Goal: among 14 crystals that contain silicon, find one with a maximum zone-centre phonon frequency without LO shift of 986.21 cm⁻¹ within 30.00 cm⁻¹. The maximum zone-centre phonon frequency without LO shift is computed with SevenNet-0 in SevenNet for one candidate after another. The candidates and their mean nearest-neighbour distances, taken from earlier calculations, are listed below.

\begin{tabular}{lrr}
\hline
candidate & structure & mean nearest-neighbour distance (Å) \\
\hline
CoNi2PtSi8 & Cm & 2.323 \\
Co2PdSi6 & I4/mmm & 2.336 \\
HfTiNb2Si8 & Cm & 2.530 \\
SiGeSnS6 & P2 & 2.201 \\
W2MoSi6 & C2/m & 2.612 \\
CoRuSiGe & Pmn2\_1 & 2.380 \\
Nb2VRu3Si3 & Amm2 & 2.503 \\
In6IrSi2O8 & Fm-3m & 2.001 \\
SnSiO4 & P6\_3 & 1.680 \\
Ru6Si2B & P-62m & 2.349 \\
Ni2AuPtSi4 & Pm & 2.392 \\
TiNiSi2Ge2 & F222 & 2.618 \\
Pd3IrSi3Ge & Pm & 2.456 \\
CoRuSiGe & P4mm & 2.466 \\
\hline
\end{tabular}

Earlier results for crystals that contain silicon show that those with a larger mean nearest-neighbour distance mostly have a lower maximum zone-centre phonon frequency without LO shift. This relation guides the choice among the candidates. For CoRuSiGe (Pmn2_1), the first candidate, I get 340.43 cm⁻¹. Below the target, so next comes SnSiO4, whose mean nearest-neighbour distance is smaller at 1.680 Å. It gives 1107.05 cm⁻¹. The value lies above the target, which points to a larger mean nearest-neighbour distance. The next candidate is In6IrSi2O8, with 2.001 Å, and it yields 699.94 cm⁻¹. Search status: ended without a candidate. The guiding rule, applied to the results so far, places the wanted mean nearest-neighbour distance between 1.680 Å and 2.001 Å. None of the candidates I have not yet tried lies in that window. For reference, the closest value I obtained was 1107.05 cm⁻¹, for SnSiO4.